## Screening of crystals that contain aluminium for a given effective electron mass

The aim was to find which of 9 crystals that contain aluminium has an effective electron mass of 0.215 mₑ, within 0.010 mₑ. Candidates were calculated one after another using LDA in PySCF. The calculations used structures that had previously been relaxed with PBEsol. The table below lists the minimum direct gap of each candidate, taken from earlier calculations.

```
candidate    structure  minimum direct gap (eV)
AlP        zinc blende                      3.1
AlGaIn2N4         P3m1                      0.5
AlBN2            P-4m2                      3.0
YAlN2            P-4m2                      2.1
Al2AsP           P-4m2                      1.4
GaAlN2           P-4m2                      2.9
Al2InAs3          P3m1                      0.7
Al4As3P           Pmm2                      1.4
AlBP2             P3m1                      1.2
```

For crystals that contain aluminium, earlier results indicate that the effective electron mass is mostly larger where the minimum direct gap is larger. The choice of candidates follows this trend.

1. For the first candidate, YAlN2, the effective electron mass came out as 0.355 mₑ.
2. The value was too high. The next candidate, Al2InAs3, has a smaller minimum direct gap of 0.7 eV, and it gave 0.063 mₑ.
3. The last result fell short of the target. We therefore moved to a larger minimum direct gap and calculated Al2AsP (1.4 eV), obtaining 0.336 mₑ.
4. The last two results define a straight line that reaches the target at a minimum direct gap of about 1.1 eV. The nearest remaining candidate, AlBP2 with 1.2 eV, gave 0.280 mₑ.

The search ended without a match. Given the results so far and the rule that guided the search, the wanted crystal should have a minimum direct gap between 0.7 eV and 1.2 eV. None of the untried candidates falls within this interval. The closest result was that of AlBP2, at 0.280 mₑ.